At which biaxial strain in the (110) plane does the minimum direct gap of MgO (rock salt) reach 3.767 eV, within 0.040 eV? We answer this with a series of vdW-DF-cx calculations in SIESTA 5.4.2. Only the settings 0, +1.2, +2.4 and +3.6 % were available for the calculations, and any answer must be drawn from them.

A first calculation at 0 % gives 4.461 eV. With the first run at a limit of the range and its value too high, the search could move in one direction only. It turned next to +1.2 %, and the result was 4.223 eV.

Drawing a straight line through the last two results places the target near +3.5 %. The run at +3.6 %, the nearest possible setting, gives 3.744 eV. This meets the target of 3.767 eV within the tolerance, and the search stops.